Goal: find the biaxial strain in the (001) plane that brings the density of WMoO6 (P2_1/m) to 5.678 g/cm³, give or take 0.007 g/cm³. Method: PBEsol, code: VASP. Runs are possible only at -1.5, -1, -0.5 and 0 %.

The first run, at 0 %, gives 5.597 g/cm³.
The value so far is too low. Since stretching a crystal usually lowers its density, the next setting to try is -0.5 %, which gives 5.630 g/cm³.
A straight line through the last two runs reaches the target at about -1.23 %. The nearest setting we can use is -1 %, and it gives 5.663 g/cm³.
The value moved toward the target but did not reach it, so we push on to -1.5 %. The result is 5.697 g/cm³.
We stop here with no setting that works. The results for -1.5 % and -1 % lie on either side of 5.678 g/cm³, and these two settings are next to each other, so there is nothing in between to try. Neither is within the tolerance. The closest is -1 %, giving 5.663 g/cm³, and a straight line between the two results crosses the target at about -1.22 %.